PBE+D3(BJ) calculations in VASP are used to find the biaxial strain in the (0001) plane at which ZrTiS4 (P-3m1) has a maximum zone-centre phonon frequency without LO shift of 351.87 cm⁻¹, to within 1.00 cm⁻¹. Runs are limited to 0, +1, +2 and +3 %.

The first run, at +3 %, gives 343.82 cm⁻¹.

First run at an extreme setting: the value is too low. All remaining settings lie on one side of it. Next is +2 %, with a result of 351.93 cm⁻¹. That lies close enough to the target of 351.87 cm⁻¹, and the search stops here after two runs.